Search among crystals of three elements for a given effective electron mass

Of 10 crystals of three elements, one is sought whose effective electron mass comes to 0.503 mₑ, within 0.020 mₑ. Each candidate is calculated in turn with LDA in SIESTA 5.4.2. The table gives the minimum direct gap of the candidates, known from earlier calculations.

| candidate | minimum direct gap (eV) |
|---|---|
| Zn2CdS3 (P3m1) | 1.61 |
| AlIn3N4 (P3m1) | 0.42 |
| TaAgO3 (R-3c) | 1.77 |
| Ag4WO4 (I4/mmm) | 0.98 |
| Ga2AsP (Cm) | 1.16 |
| Ga3In2N5 (R3m) | 0.51 |
| Al5AsP4 (R3m) | 2.21 |
| Cd2TeSe (P-4m2) | 0.47 |
| Zn5Te4Se (Cm) | 1.14 |
| ZrHfO4 (P2_1) | 3.74 |

Among crystals of three elements, a larger minimum direct gap has mostly gone with a larger effective electron mass in earlier results, and the search uses this as a guide. The first candidate is ZrHfO4, with an effective electron mass of 1.287 mₑ. To lower the result, a crystal with a smaller minimum direct gap is taken: Zn2CdS3 (1.61 eV). Its result is 0.154 mₑ. A straight line through the two latest results gives about 2.27 eV for the minimum direct gap. The nearest candidate left, Al5AsP4 at 2.21 eV, gives 0.317 mₑ. After three runs, no crystal has been found. The results and the guiding rule place the minimum direct gap of the wanted crystal between 2.21 eV and 3.74 eV. None of the remaining candidates has a minimum direct gap in this interval. The nearest value, 0.317 mₑ, belongs to Al5AsP4.